The minimum direct gap of MoSeS (R3m) and the strain along [11-20] under uniaxial stress needed to hit the target

My goal was a minimum direct gap of 2.24 eV for MoSeS (R3m), within 0.01 eV, by adjusting the strain along [11-20] under uniaxial stress. I did the calculations in GPAW 26.7.0 at the HSE06@PBE level. All structures had been relaxed with PBE+D3(BJ) first, and I used them as they were. I can't choose the setting freely. The runs can be done at -2, -1, 0, +1 and +2 % and at no other values.

The first calculation was at 0 %. It came out at 2.17 eV. The value was below the target. Since a single run doesn't show the direction, I made a second one at -1 %, which gave 2.21 eV.

Following a straight line through the last two results, I expected the target near -1.8 %. So I tried -2 %, the nearest setting, and got 2.26 eV. I could not find a setting within the tolerance. The target, 2.24 eV, lies between what I got for -2 % and for -1 %, which are next to each other in the list. -2 % is closer, with 2.26 eV, and linear interpolation suggests the target would be reached near -1.6 %.